We seek the pressure at which AlNi (CsCl type) attains a volume per atom of 11.537 Å³ to within 0.030 Å³, determining it through PBEsol calculations in the unnamed code. Because runs can be performed only at 0, 3, 6, 9 and 12 GPa, the discussion that follows is confined to these settings.

The search begins at 0 GPa, where the result is 11.727 Å³. The result so far was too high, and since pressure lowers the volume per atom, the next run used 6 GPa, which gave 11.354 Å³. A straight line through the last two runs reaches the target at about 3.1 GPa, and the nearest available setting, 3 GPa, gives 11.533 Å³. Since this meets the target of 11.537 Å³ within the tolerance, the search ended here, having required three runs in all.

For reference, the table below lists every run discussed so far, arranged in the sequence in which it was performed.

\begin{tabular}{lr}
\hline
pressure (GPa) & volume per atom (Å³) \\
\hline
0 & 11.727 \\
6 & 11.354 \\
3 & 11.533 \\
\hline
\end{tabular}